Tuning the mean nearest-neighbour distance of GaInCdO4 (R3m) by shear strain between [1-100] and [11-20]

At what shear strain between [1-100] and [11-20] is the mean nearest-neighbour distance of GaInCdO4 (R3m) equal to 2.057 Å, within 0.001 Å? PBE+D3(BJ) calculations in CP2K give the answer. Calculations can be done at 0, +2.25, +4.5 and +6.75 % and at no other setting.

Starting at 0 % gives 2.061 Å. Starting at the extreme setting left a value that is too high. Every remaining setting lies on one side. The next run uses +2.25 % and gives 2.058 Å. The result lies within the tolerance, so no further run is needed.